### Search among crystals that contain indium for a target mean nearest-neighbour distance

Candidates are taken from 12 crystals that contain indium and calculated one by one with GPAW at the PBEsol level, until one has a mean nearest-neighbour distance within 0.020 Å of 2.525 Å. The following table lists the known mean atomic mass of each candidate.

| candidate | structure | mean atomic mass (u) |
|---|---|---|
| In3AgAs2Te2 | P-4m2 | 107.17 |
| AlGaInAs3 | Pc | 72.72 |
| In2NiAg | P3m1 | 99.05 |
| In4SbAsN2 | P3m1 | 85.50 |
| ZrAlInC | P-6m2 | 61.26 |
| In2GeTe2S2 | I-4m2 | 88.80 |
| In2CdS4 | Ama2 | 67.18 |
| BaIn2AuGe | I4mm | 127.31 |
| InAg2 | P6_3/mmc | 110.19 |
| KInS2 | I-42d | 54.51 |
| AlGa2In4As7 | C2 | 82.15 |
| ZrHfIn6 | I4mm | 119.83 |

In earlier results for crystals that contain indium, mean atomic mass and mean nearest-neighbour distance mostly rise together: a higher mean atomic mass means a larger mean nearest-neighbour distance. This informs which candidate is tried. In2GeTe2S2 is calculated first. Result: 2.659 Å. Since the value is above the target, AlGaInAs3 is chosen for its lower mean atomic mass (72.72 u). Result: 2.482 Å. A straight line through the last two results puts the target at a mean atomic mass of about 76.63 u. Of the candidates left, AlGa2In4As7 comes nearest, at 82.15 u, and it gives 2.521 Å. The result matches 2.525 Å, so this crystal is the one sought. The search ends after three runs.